We sought the pressure at which the lattice parameter a of RbYS2 (R-3m) reaches 4.0052 Å, within 0.0030 Å. The lattice parameter a was calculated with PBEsol in VASP 6.6.1. Only 0, 0.5, 1 and 2 GPa are available as settings for the runs.

Starting at 0 GPa, we obtain 4.0182 Å. The current result is too high. Because pressure usually shortens the lattice parameters, the search moved to 1 GPa, which gave 3.9914 Å. From a straight line through the last two results, the target lies at about 0.49 GPa. At 0.5 GPa, the closest setting, the value is 4.0046 Å. The target was 4.0052 Å, and this result is within the tolerance. The search ended after three runs.

Each run from the steps above is given in the table below, in the order performed.

```json
[
  {"pressure (GPa)": 0, "a (Å)": 4.0182},
  {"pressure (GPa)": 1, "a (Å)": 3.9914},
  {"pressure (GPa)": 0.5, "a (Å)": 4.0046}
]
```